The task is to determine the biaxial strain in the (001) plane that brings the density of Zr3HfO8 (Pm) to 6.698 g/cm³, allowing a deviation of 0.020 g/cm³. Each run is a PBEsol calculation in VASP. Consider only -2.4, -1.2, 0, +1.2 and +2.4 %, since runs at any other setting are not possible here.

We begin at -2.4 % and obtain 7.050 g/cm³. The value so far is too high. Since stretching a crystal usually lowers its density, the next setting is 0 %. It gives 6.861 g/cm³. The line through the two most recent results meets the target at roughly +2.1 %. Rounded to an available setting, this is +2.4 %, giving 6.693 g/cm³. This meets the target of 6.698 g/cm³ within the tolerance. The search ends after three runs.